Which of 11 crystals that contain barium has an elastic constant C44 of 105.5 GPa, within 3.0 GPa? We calculate the elastic constant C44 for one candidate at a time with PBE in the unnamed plane-wave code. The table below lists the formation energy of each candidate from earlier calculations.

\begin{tabular}{lr}
\hline
candidate & formation energy (eV/atom) \\
\hline
BaSnSeO2 (P4/mmm) & -1.4400 \\
BaCaGa4P4 (P-3m1) & -0.6629 \\
BaPbO3 (cubic perovskite) & -1.6481 \\
Ba3ZrHf2O9 (P-3m1) & -3.3114 \\
CsBa2AsBr2 (P-6m2) & -1.6500 \\
BaHfTi2O6 (P4/mmm) & -2.6858 \\
KBa4Bi3O (I4/mcm) & -1.2665 \\
Ba3V2O7 (I4/mmm) & -2.6697 \\
BaNb2PbO6 (P4/mmm) & -2.4081 \\
Ba2ZrSnO6 (P4/mmm) & -2.7365 \\
BaSnTeO2 (P4/mmm) & -1.0898 \\
\hline
\end{tabular}

Earlier results for crystals that contain barium suggest a rule. Those with a higher formation energy mostly show a lower elastic constant C44, and this steers the choice.

1. The first candidate is KBa4Bi3O. Its elastic constant C44 comes out as 16.7 GPa.
2. The value is too low. Ba3ZrHf2O9, with a lower formation energy of -3.3114 eV/atom, comes next and gives 103.4 GPa.

This crystal meets the target of 105.5 GPa, and the search stops here.